## Finding the pressure at which AlIn2N3 (P-3m1) reaches a target density

We sought the pressure at which the density of AlIn2N3 (P-3m1) reaches 7.474 g/cm³, within 0.010 g/cm³, using revPBE+D3(BJ) calculations in CP2K. Only the settings 0, 2, 4 and 8 GPa are accessible in the present set of runs.

Our initial setting of 0 GPa gives 7.404 g/cm³. At this stage the result was too low. It is known that pressure raises the density, so 4 GPa was chosen next, giving 7.549 g/cm³. Linear estimation from the last two results places the target near 1.9 GPa, so we ran 2 GPa, which yields 7.478 g/cm³. Since this result is within the tolerance, no further runs were needed. In total, the search took three runs.